## Tuning the band gap of Al2O3 (R-3c) by biaxial strain in the (0001) plane

At which biaxial strain in the (0001) plane does the band gap of Al2O3 (R-3c) come to 9.014 eV, to within 0.030 eV? Calculations with G0W0@PBE in ABINIT are used to find out. The crystal structures had been relaxed with HSE06 before these calculations. Runs are limited to -2.25, -1.5, -0.75 and 0 %.

The search starts at 0 %, with a result of 8.790 eV. Starting from an end setting gave a result that is too low. The search therefore proceeds in the one direction left open, to -0.75 %, where the result is 8.994 eV. The deviation from the target is within the tolerance, which ends the search.